Which of 9 crystals that contain tin has a Fermi velocity of 11.763 ×10⁵ m/s within 0.200 ×10⁵ m/s? Fermi velocity is calculated one candidate at a time with RPBE in SIESTA. Geometries come from a relaxation with PBEsol.

Mean atomic mass, already known, for each candidate:

| candidate | structure | mean atomic mass (u) |
|---|---|---|
| MnSnSbN | P3m1 | 77.35 |
| MnSnAsN | P3m1 | 65.64 |
| CuAuSn2 | P-3m1 | 124.48 |
| CoCuSn2 | P-3m1 | 89.97 |
| Cu2AgSn | P-6m2 | 88.42 |
| MnSnBiN | P3m1 | 99.16 |
| MnSnPN | P3m1 | 54.66 |
| SnS2 | fluorite | 60.94 |
| MnNi2Sn | Heusler | 72.76 |

Earlier results for crystals that contain tin show that a higher mean atomic mass mostly goes with a higher Fermi velocity. This guides the choice of candidates.

For MnSnSbN, the first candidate, Fermi velocity is 4.246 ×10⁵ m/s. Since the target is undershot, the next candidate is CuAuSn2, whose mean atomic mass is higher at 124.48 u, and it returns 11.797 ×10⁵ m/s. Match found after two runs: this crystal meets 11.763 ×10⁵ m/s within tolerance.